The task was to find the thickness of a film with (11-20) faces at which the electron affinity of AlH3 (R-3c) reached 3.9 eV, within 0.1 eV. This was answered with calculations using HSE06@PBE in GPAW. The crystal structures had been relaxed beforehand with PBE. The available settings were 4.5, 6.7, 9 and 11.2 Å, and no runs were made at other values.

A first run was made at 4.5 Å. It gave 3.0 eV.

The opening run sat at one end of the range of settings, and its result was too low. That left settings on one side only, and the run at 6.7 Å that followed gave 3.9 eV.

The value fell within the tolerance around the target of 3.9 eV, which ended the search.